## Debye temperature across crystals with the half-Heusler structure: looking for a match to the target

This entry follows a search among 9 crystals with the half-Heusler structure for a Debye temperature of 444.46 K, to within 7.00 K. Each candidate was calculated in turn with MACE-MPA-0 in MACE.

The table lists the mean nearest-neighbour distance of the candidates, as obtained in earlier calculations.

```
candidate  mean nearest-neighbour distance (Å)
ZrCoAs                                  2.5290
PdGeAs                                  2.6402
ScAuSn                                  2.8286
TaFeSb                                  2.5573
IrMoSi                                  2.5391
YAlAu                                   2.8792
HfPtSi                                  2.6360
LiTbSn                                  2.8643
YPdBi                                   2.9148
```

The choice is guided by earlier results for crystals with the half-Heusler structure. In these, crystals with a larger mean nearest-neighbour distance mostly have a lower Debye temperature.

The search begins with ScAuSn, which gives 234.58 K.

The value falls short, which points to a crystal with a smaller mean nearest-neighbour distance. Next is IrMoSi (2.5391 Å), giving 361.33 K.

Since the value is too low, the next candidate should have a smaller mean nearest-neighbour distance. That is ZrCoAs, at 2.5290 Å, and it yields 442.57 K.

So this is the crystal we were after, and no further candidates need checking.